Using PBE+D3(BJ) in VASP, we search for the biaxial strain in the (001) plane that brings the mean nearest-neighbour distance of NbW3Se5S3 (Pm) to 2.471 Å, accepting any result within 0.001 Å. The calculations can be done at 0, +1.2, +2.4 and +3.6 % and at no other settings.

The search begins at 0 %, with a result of 2.464 Å. Our current value was too low. Physics helps here: stretching a crystal usually moves its atoms apart. That fixes the side of the next setting, +2.4 %, and the run there gave 2.478 Å. Taking a straight line through the last two runs, we expect the target near +1.2 %. The run at +1.2 %, the nearest setting available, gives 2.471 Å. That result falls inside the tolerance, and the search ends after three runs.